Sought: the pressure at which AlBAs2 (P-4m2) has a lattice parameter c of 5.447 Å, within 0.004 Å. Calculations with PET-OMat-S in UPET. Runs are possible only at 0, 2, 4 and 6 GPa.

The first run, at 4 GPa, gives 5.392 Å. The result is too low, and pressure usually shortens the lattice parameters. The search therefore continues with 2 GPa, giving 5.419 Å. A straight line through the last two runs reaches the target at about -0.1 GPa. The nearest available setting, 0 GPa, gives 5.449 Å. That matches 5.447 Å within tolerance, and the search stops here, after three runs.

The table lists every run in the order performed.

```json
[
  {"pressure (GPa)": 4, "c (Å)": 5.392},
  {"pressure (GPa)": 2, "c (Å)": 5.419},
  {"pressure (GPa)": 0, "c (Å)": 5.449}
]
```